**Selecting among crystals of space group Cm by effective electron mass**

Among 8 crystals of space group Cm, one is to be found whose effective electron mass equals 0.319 mₑ within a tolerance of 0.010 mₑ. The candidates are calculated one after another, with LDA in SIESTA. The table below lists the band gap of the candidates, taken from earlier calculations.

<table>
<tr><th>candidate</th><th>band gap (eV)</th></tr>
<tr><td>AlGa4Sb2As2P</td><td>0.51</td></tr>
<tr><td>Al3InSbAs3</td><td>0.72</td></tr>
<tr><td>Al2GaIn5As2P6</td><td>0.61</td></tr>
<tr><td>Ga3In3Se4S2</td><td>0.51</td></tr>
<tr><td>Cd4TeS3</td><td>0.42</td></tr>
<tr><td>NaSiGeN3</td><td>3.25</td></tr>
<tr><td>Mg2Zn5CdO8</td><td>0.99</td></tr>
<tr><td>AlIn3Se4</td><td>0.50</td></tr>
</table>

Earlier results for crystals of space group Cm show that those with a larger band gap mostly have a larger effective electron mass. This is used to guide the choice of the next candidate.

The search is begun with Al3InSbAs3, for which 0.093 mₑ is obtained. A value below the target calls for a crystal with a larger band gap. The choice falls on NaSiGeN3 (3.25 eV), which yields 0.416 mₑ. This is too high, so a crystal with a smaller band gap is taken next: Mg2Zn5CdO8, whose band gap is 0.99 eV. It gives 0.204 mₑ. On the basis of the results obtained and the rule used to guide the search, the required crystal is expected to have a band gap between 0.99 eV and 3.25 eV. None of the candidates not yet calculated falls within this interval. The closest value found is that of NaSiGeN3, 0.416 mₑ, and the search is therefore ended after three runs.